Finding the biaxial strain in the (110) plane at which K2AgF4 (I4/mmm) reaches a target mean nearest-neighbour distance

Target: a mean nearest-neighbour distance of 2.2598 Å for K2AgF4 (I4/mmm), within 0.0010 Å. Setting to vary: biaxial strain in the (110) plane. Each value is calculated with vdW-DF-C09 in SIESTA. The available settings are -1.5, -0.75, 0, +0.75 and +1.5 %. No other values can be run.

The search begins at +1.5 %, where the value is 2.2796 Å.
We try 0 % next, because the value is too high and stretching a crystal usually moves its atoms apart. The run gives 2.2658 Å.
From the last two runs, a linear estimate gives about −0.65 %. The closest setting we can use is −0.75 %. This gives 2.2598 Å.
The result lies within the tolerance, so the search is over.